For 11 crystals that contain zinc, the question is which one reaches a formation energy of -2.5363 eV/atom within 0.0900 eV/atom. One candidate after another is calculated with PBEsol, using Quantum ESPRESSO 7.5.

Each candidate's mean atomic mass, known beforehand, is given in the following table.

| candidate | structure | mean atomic mass (u) |
|---|---|---|
| ZnAlFe2Co4 | P4/mmm | 55 |
| Sc4Zn4Cd2PdPt | Cm | 81 |
| CaZn3O4 | Cm | 38 |
| ZnAl4Ag2Pd | Amm2 | 62 |
| CaZn2SbAs | P3m1 | 74 |
| Mg4ZnO5 | I4/m | 24 |
| ZnHgSe2O8 | Pm | 46 |
| Mg3ZnO4 | Pmm2 | 25 |
| ZnAlAsS | R3m | 50 |
| ZnAg | CsCl type | 87 |
| ZnO | wurtzite | 41 |

Earlier results for crystals that contain zinc show that those with a higher mean atomic mass mostly have a higher formation energy, and this guides the choice. Calculation begins with ZnAg, which gives -0.0654 eV/atom. The value is above the target. Moving to a lower mean atomic mass, the search turns to Mg3ZnO4 (25 u), which gives -2.3958 eV/atom. This is too high, so a crystal with a lower mean atomic mass comes next: Mg4ZnO5, whose mean atomic mass is 24 u. It gives -2.5062 eV/atom. That crystal meets the target of -2.5363 eV/atom, and the search stops here.